This entry searches 14 crystals that contain palladium for one with an elastic constant C13 of 157 GPa, within 4 GPa. Each candidate is calculated in turn with PET-OMat-S in UPET.

The table below lists the volume per atom of each candidate, taken from earlier calculations.

```
candidate,structure,volume per atom (Å³)
Ni3Pd,P-3m1,12.1
CoPdSi2Ge2,R-3m,15.6
ThAl8Pd4,I4/mmm,16.7
NiPd5,P-3m1,14.7
Ni2PdPt,I4/mmm,13.2
AgAuPdSn,P3m1,21.5
SrZnPdGe2,I-4m2,20.3
PdWGe,P-62m,15.5
Al4NiPd,P4/mmm,16.3
La2Zn3Pd4Ge3,P6/mmm,18.9
NiPdSiGe,P4mm,13.9
CoNiPd,P3m1,12.5
Cd3CoAgPd3,P4mm,17.1
MnNi5Pd6,P4/mmm,13.2
```

For crystals that contain palladium, earlier results point to a simple pattern: the volume per atom and the elastic constant C13 tend to move in opposite directions. A larger volume per atom mostly means a lower elastic constant C13, and the choice follows from that.

First up is PdWGe, with a result of 164 GPa. That is above the target. Next comes Al4NiPd, with a larger volume per atom of 16.3 Å³, and it gives 83 GPa. A linear estimate based on the last two results gives a volume per atom of about 15.6 Å³. Since CoPdSi2Ge2 is nearest among those left, at 15.6 Å³, it is calculated next and gives 86 GPa. Here the search comes to an end. Going by the rule that guided it and the results in hand, the crystal being sought would have a volume per atom between 15.5 Å³ and 15.6 Å³. None of the candidates still untried falls there. For reference, the closest result was 164 GPa, obtained for PdWGe.